## Reaching a target band gap in AlGaIn2O6 (P-6m2) by adjusting the strain along [0001] under uniaxial stress

At what strain along [0001] under uniaxial stress does the band gap of AlGaIn2O6 (P-6m2) come to 3.112 eV, within 0.006 eV? Calculations with HSE06@PBE in GPAW answer this. For the geometry, we relied on structures that had already been relaxed with PBE. The available settings are limited to -1.6, -0.8, 0, +0.8 and +1.6 %.

The first run, at 0 %, gives 3.151 eV.

Since the value is too high and one run shows no direction, we add a run at +1.6 %. It comes out at 3.094 eV.

The last two runs, joined by a straight line, put the target at roughly +1.09 %. At +0.8 %, the closest setting to that, the result is 3.124 eV.

The target of 3.112 eV sits between the results for +0.8 % and +1.6 %, two neighbouring settings, but neither comes within the tolerance. The search therefore ends with no setting found. The closer result belongs to +0.8 % at 3.124 eV, and a straight line between the two gives about +1.12 % as the point where the target would be met.